# Setting the in-plane stress of BaSr2Sn3O9 (P4/mmm) by biaxial strain in the (001) plane

This search uses rigid-ion Morse in LAMMPS 22 Jul 2025 to find out at which biaxial strain in the (001) plane the in-plane stress of BaSr2Sn3O9 (P4/mmm) comes to −2.6 GPa, within 0.5 GPa. The available settings are limited to -1.6, -0.8, +0.8 and +1.6 %.

The first run, at +1.6 %, gives 4.6 GPa. The current value is too high. It is known that more stretching needs more tensile stress, so −0.8 % is the sensible next setting. It gives −2.6 GPa. This is close enough to −2.6 GPa, and the search ends.